Target for this search: a density of 4.205 g/cm³ for Mg3Sb2 (P-3m1), within 0.010 g/cm³, set by choosing the biaxial strain in the (0001) plane. The runs are done with SevenNet-l3i5+D3(BJ) in SevenNet. We can run the calculations at -3, -1.5, 0, +1.5 and +3 %, and at no other settings.

At 0 %, the first result is 4.123 g/cm³. At present the value is too low. Physics tells us that stretching a crystal usually lowers its density, so −1.5 % comes next. Its result is 4.200 g/cm³. With 4.200 g/cm³ at −1.5 %, the target of 4.205 g/cm³ is met after two runs.